Which number of layers gives GaS (P6_3/mmc) the minimum direct gap we want?

At which number of layers does the minimum direct gap of GaS (P6_3/mmc) reach 1.945 eV, to within 0.040 eV? Calculations with revPBE+D3 in GPAW can answer that. Structural relaxation was done beforehand, with PBE+D3(BJ). The calculations can only be run at a fixed set of settings: 1, 2, 3 and 4 layers.

The first run, at 3 layers, gives 2.083 eV. The value is above the target. With a single point the direction is unclear, so the next run is at 2 layers, giving 2.310 eV.

Wrong direction, then. Trying 4 layers, on the other side, gives 1.952 eV. That meets the target within the tolerance, so no further runs are needed.